Finding the share of Al replaced by Ga that gives BaAl2O4 (P6_322) a target formation energy

We look for the share of Al replaced by Ga at which BaAl2O4 (P6_322) has a formation energy of -2.643 eV/atom, within 0.040 eV/atom, using PBEsol calculations in the unnamed plane-wave code. Calculations are available only at the following settings: 0, 25, 50, 75 and 100 %.

The first run, at 75 %, gives -2.455 eV/atom.

Since the result is too high and one run cannot tell the direction, a second run follows at 25 %. It gives -2.870 eV/atom.

The last two runs, joined by a straight line, point to about 52 %. The run at 50 %, the nearest setting, gives -2.662 eV/atom.

The search is complete, since the result now meets the target of -2.643 eV/atom within the tolerance. It used three runs.